We seek the pressure at which TaSbO5 (I4mm) has a density of 5.01 g/cm³, to within 0.01 g/cm³. The answer comes from PBE calculations run in GPAW 26.7.0. Calculations are available only at 0, 1.5, 3 and 4.5 GPa.

At 0 GPa, the first calculation gives 4.83 g/cm³.
The value so far is too low. It is known that pressure raises the density. The next run therefore uses 1.5 GPa, which gives 4.89 g/cm³.
The last two runs define a straight line that meets the target at roughly 4.5 GPa. The setting 4.5 GPa lies closest to this. It gives 5.01 g/cm³.
The target of 5.01 g/cm³ is thus met within the tolerance. The search ends after three runs.